Among 9 crystals that contain molybdenum, we look for one with an elastic constant C44 of 20 GPa, within 1 GPa. The elastic constant C44 is calculated with PET-MAD-S 1.6+D3(BJ) in UPET for one candidate after another. Below is the mean nearest-neighbour distance of each candidate, taken from earlier calculations.

| candidate | structure | mean nearest-neighbour distance (Å) |
|---|---|---|
| Mo4Te3Se5 | P3m1 | 2.5798 |
| MoPBr | P6_3mc | 2.4787 |
| V2MoSiO10 | P-4 | 1.6657 |
| MoTeSe | P-6m2 | 2.6238 |
| MoAsBr | R3m | 2.5550 |
| Mo2TeSe2S | R3m | 2.5236 |
| MoSeS | P-3m1 | 2.4474 |
| WMoTe4 | P-6m2 | 2.7227 |
| Na2TiMoO6 | R3 | 1.9253 |

A useful guide comes from earlier results for crystals that contain molybdenum. Those with a larger mean nearest-neighbour distance mostly have a lower elastic constant C44, so we pick candidates with this in mind. The search opens with MoPBr. Its elastic constant C44 is 13 GPa. The value lies below the target. Moving to a smaller mean nearest-neighbour distance, we calculate Na2TiMoO6, whose mean nearest-neighbour distance is 1.9253 Å, and get 20 GPa. That is close enough to the target of 20 GPa, so this crystal is our answer.